We are looking among 10 elemental crystals for one with a bulk modulus of 78 GPa, give or take 10 GPa. Each candidate is calculated separately with r2SCAN in the unnamed plane-wave code.

Earlier calculations provide the volume per atom for every candidate, listed in the following table.

| candidate | volume per atom (Å³) |
|---|---|
| Re (R-3m) | 14.8 |
| Ir (P6_3/mmc) | 14.2 |
| Si (I4_1/amd) | 15.3 |
| Mg (R-3m) | 22.7 |
| As (Pm-3m) | 19.8 |
| Co (Fd-3m) | 11.3 |
| Sb (Pm-3m) | 29.4 |
| Ca (bcc) | 43.3 |
| Cu (P6_3/mmc) | 11.4 |
| Ge (I4_1/amd) | 18.7 |

For elemental crystals, earlier results point to a pattern: when the volume per atom is larger, the bulk modulus is mostly lower. We choose candidates with that in mind.

First up is Si, which gives 110 GPa.

Since that is too high, we choose Ge, with a larger volume per atom of 18.7 Å³, and obtain 77 GPa.

This is the crystal we were after, found after two runs.